At which strain along [0001] under uniaxial stress does the minimum direct gap of AlGaIn2O6 (P-6m2) reach 2.452 eV, within 0.006 eV? Calculations with SCAN in VASP answer the question. The geometries come from an earlier relaxation with PBE. Calculations are available only at -1.6, -0.8, 0, +0.8 and +1.6 %.

At +1.6 %, the first calculation gives 2.337 eV. At the first setting, which lies at the edge of the range, the value was too low. The search continues on the only side left, with +0.8 %, and the result is 2.372 eV.

A straight line through the last two runs reaches the target at about −1.03 %. The nearest available setting is −0.8 %, which gives 2.435 eV. The last two runs, joined by a straight line, point to about −1.23 %. The nearest setting on offer is −1.6 %. It gives 2.467 eV. No available setting meets the target of 2.452 eV. Its value lies between the results for the neighbouring settings −1.6 % and −0.8 %, but both miss the tolerance. The nearest is −1.6 %, at 2.467 eV, and a linear interpolation places the target at about −1.22 %.